Calculations at the PBEsol level in VASP are used here to find at which biaxial strain in the (001) plane the minimum direct gap of Mg3BN3 (P4/mmm) equals 0.64 eV, within 0.01 eV. At present, the calculations can be carried out at -3, -2, -1 and 0 % only.

At 0 %, the first result is 0.37 eV. Too low at the extreme setting means the remaining settings are all on one side. The next run uses -1 % and returns 0.46 eV.

Following a linear estimate from the last two results, the target lies near -3.0 %, so the next run is at -3 %. It gives 0.63 eV. With this result inside the tolerance, no further runs are needed.

In the table that follows, each run described so far is listed in the order in which it was made.

| strain (%) | minimum direct gap (eV) |
|---|---|
| 0 | 0.37 |
| -1 | 0.46 |
| -3 | 0.63 |